# Screening crystals that contain gallium for a target minimum direct gap

Target: a minimum direct gap of 1.88 eV within 0.10 eV, among 13 crystals that contain gallium. Each candidate is calculated in turn with r2SCAN+rVV10 in the unnamed plane-wave code. Known mean atomic mass of each candidate:

| candidate | mean atomic mass (u) |
|---|---|
| Ga4SbAsP2 (I-42m) | 67 |
| Ga2GeSb2Se7 (P3m1) | 84 |
| GaAlP2 (P-4m2) | 40 |
| Mg3AlGaO6 (R3m) | 24 |
| GaAs (wurtzite) | 72 |
| GaAgO2 (R-3m) | 52 |
| Ga2B2AsN3 (Pmm2) | 35 |
| Na2GaCoO4 (C2/m) | 30 |
| Al3GaInAs5 (R3m) | 64 |
| AlGaSbAs (R3m) | 73 |
| LaGaB2O6 (R3) | 33 |
| Ga4As3P (Amm2) | 67 |
| AlGa5P6 (R3) | 47 |

Previous results for crystals that contain gallium mostly pair a higher mean atomic mass with a smaller minimum direct gap, and candidates are chosen accordingly.

Al3GaInAs5 first. Its minimum direct gap comes out as 0.96 eV. Since the result falls short, the next pick has a lower mean atomic mass: AlGa5P6 at 47 u, yielding 1.88 eV. Close enough to 1.88 eV, so this is the crystal sought.